We have 12 single layers. We want one whose effective hole mass is 2.091 mₑ, give or take 0.100 mₑ. Candidates are calculated one by one with rVV10 in the unnamed code.

From earlier calculations we have the minimum direct gap of all candidates. The table lists them.

```
candidate    minimum direct gap (eV)
PbAs2Te2Se2                      0.9
ThTe3                            0.8
In2SeS                           1.5
AsSe2                            1.7
MoO3                             2.6
MgMn2O8                          1.8
ScSbTe2Se                        1.1
InS                              1.6
SiBiTe3                          1.5
ScSiSe3                          1.4
ScInTe3                          0.6
GaInS2                           1.7
```

Earlier work on single layers helps here. In those crystals, the effective hole mass mostly rises as the minimum direct gap rises. So we pick candidates accordingly.

Start with ScSbTe2Se. The calculated effective hole mass is 0.204 mₑ. The value falls short. We choose MgMn2O8 next, since its minimum direct gap, 1.8 eV, is larger. It gives 2.042 mₑ. This crystal meets the target of 2.091 mₑ. The search is complete.